Using PBEsol in SIESTA 5.4.2, we searched among 9 sheets that contain selenium for one whose in-plane Young's modulus is 69.22 N/m, allowing a deviation of 0.80 N/m, and calculated the candidates one by one.

For each of the candidates, the mean nearest-neighbour distance is available from previous calculations, as shown below.

| candidate | mean nearest-neighbour distance (Å) |
|---|---|
| TiSeS | 2.45 |
| Al2TeSe | 2.57 |
| In2TeSe | 2.72 |
| TiSe2 | 2.56 |
| InSe | 2.67 |
| GaInSeS | 2.51 |
| ZrTeSe | 2.77 |
| Ga2TeSe | 2.52 |
| Al2SeS | 2.40 |

Since earlier work on sheets that contain selenium found that a larger mean nearest-neighbour distance usually accompanies a lower in-plane Young's modulus, the candidates were chosen with this in mind.

We began with In2TeSe and obtained an in-plane Young's modulus of 45.98 N/m.

That was lower than wanted, so the search continued with Al2SeS, which has a smaller mean nearest-neighbour distance at 2.40 Å. Its result was 76.43 N/m.

Since the value lay above the target, the next candidate was GaInSeS, which has a larger mean nearest-neighbour distance of 2.51 Å, and its calculation returned 59.45 N/m.

Following a straight line through the previous two results, we looked for a mean nearest-neighbour distance near 2.45 Å. The best match left was TiSeS, with 2.45 Å, and it gave 65.32 N/m.

After four runs, the search closes without finding the crystal it was looking for. The rule behind the search, applied to the results so far, calls for a mean nearest-neighbour distance between 2.40 Å and 2.45 Å, but no candidate that remains untried lies within those bounds. Of the crystals computed, TiSeS came closest, with 65.32 N/m.